# Determining the share of Mg replaced by Zn that yields a target lattice parameter a in MgO (rock salt)

Calculations with PBE in the unnamed code are used to find the share of Mg replaced by Zn at which the lattice parameter a of MgO (rock salt) matches 4.275 Å, with a tolerance of 0.003 Å. Runs were possible at 0, 25, 50 and 75 % only, and the discussion below is confined to these settings.

The search begins at 50 %, where the result is 4.295 Å. Because the value is too high and one run does not show which way to move, a second setting, 75 %, is tried. The result there is 4.313 Å. From the last two runs, a linear estimate gives about 22 %. Of the available settings, 25 % lies closest, and it yields 4.275 Å. With this result, the target of 4.275 Å is met within the tolerance, and the search concludes after three runs.